## Exercise: choosing among crystals that contain aluminium by longitudinal speed of sound

Exercise: which of 9 crystals that contain aluminium has a longitudinal speed of sound of 6.508 km/s, within 0.090 km/s? The longitudinal speed of sound is calculated with r2SCAN+rVV10 in the unnamed code, one candidate at a time.

Below, volume per atom for each candidate, taken from earlier calculations.

| candidate | volume per atom (Å³) |
|---|---|
| Al3In3Bi3As2P (Cm) | 29.366 |
| AlGa5N6 (P3m1) | 11.148 |
| ScAlIn2O6 (P-6m2) | 11.779 |
| ScAlO3 (R3c) | 9.686 |
| AlInS3 (R3c) | 19.346 |
| CrAl3Cd2S8 (R-3m) | 19.289 |
| Ba2TaAlO6 (Fm-3m) | 12.563 |
| YSc2AlO6 (R3) | 11.419 |
| Al4As3P (Amm2) | 22.125 |

Guide: in earlier results for crystals that contain aluminium, the longitudinal speed of sound is mostly lower where the volume per atom is larger.

We start with ScAlO3: 9.169 km/s.

Since the value is too high, Al4As3P follows, its volume per atom being larger at 22.125 Å³. It yields 6.465 km/s.

This crystal meets the tolerance and ends the search.